Among 8 crystals that contain nitrogen, the one with an isotopically pure lattice thermal conductivity at 300 K of 10.2 W/(m K), within 0.3 W/(m K), was sought. The isotopically pure lattice thermal conductivity at 300 K was calculated for one candidate at a time with PET-OMAD-S+D3(BJ) in UPET.

Values of the transverse speed of sound, obtained in earlier calculations, are available for all candidates and are listed below.

```
candidate   structure  transverse speed of sound (km/s)
YSc2InN4         C2/m                               4.5
Sc2Ga3InN6      P-3m1                               4.1
Sc2GaIn2N5        R3m                               3.9
LuInN2       I4_1/amd                               3.4
MgGeN2          I-42d                               4.1
ScAl2GaN4         R3m                               5.7
Sc2AlIn2N5        R3m                               4.3
ScInN2       I4_1/amd                               4.2
```

The selection was guided by earlier results for crystals that contain nitrogen, in which a higher transverse speed of sound is mostly accompanied by a higher isotopically pure lattice thermal conductivity at 300 K.

A value of 13.6 W/(m K) was obtained for the first candidate, ScAl2GaN4.

This result is too high, so a candidate with a lower transverse speed of sound was taken next: YSc2InN4, with a transverse speed of sound of 4.5 km/s. It gave 10.3 W/(m K).

The calculation for YSc2InN4 gave 10.3 W/(m K), which satisfies the target of 10.2 W/(m K), after two runs in total.